We sought the strain along the line at right angles to a shortest lattice vector under uniaxial stress at which the band gap of PtAsF (single layer) reaches 2.739 eV to within 0.005 eV, using HSE06 calculations in VASP. The geometries were taken from earlier relaxations performed with PBEsol. Runs are available at 0, +0.75, +1.5 and +3 % and at no other settings.

The first run was performed at 0 % and gave 2.762 eV. An extreme setting was used for the first run, and its value exceeded the target. The remaining candidates therefore all lay to one side of it. Moving to +0.75 % gave 2.742 eV. The result is within the tolerance, and no further runs were needed. In total the search took two runs.